### Searching crystals of space group R3 for a chosen band gap

Which of 11 crystals of space group R3 has a band gap of 5.794 eV, within 0.200 eV? We calculate the band gap one candidate at a time with r2SCAN in VASP. Before these calculations, PBEsol relaxes the crystal structures. For each candidate, the mean atomic mass is already known:

| candidate | mean atomic mass (u) |
|---|---|
| Y3AlO6 | 39.0 |
| YAl3O6 | 26.6 |
| ScAlGa2Se6 | 68.5 |
| NaLiTa2O6 | 48.8 |
| Co3WSi3Ge | 64.7 |
| ScGa3O6 | 35.0 |
| CdCuSn2O6 | 50.9 |
| Li2HfMoO6 | 38.4 |
| ScTiBi2O6 | 60.7 |
| TiRuBi2O6 | 66.3 |
| TiRu2PbO6 | 55.3 |

To choose candidates, we use a trend from earlier results: among crystals of space group R3, a higher mean atomic mass mostly comes with a smaller band gap.

The first candidate is Li2HfMoO6, and its band gap comes out as 3.487 eV. Since the value is too low, we choose YAl3O6, with a lower mean atomic mass of 26.6 u, and obtain 5.873 eV. This meets the target 5.794 eV, so this crystal is the one we look for. The search ends after two runs.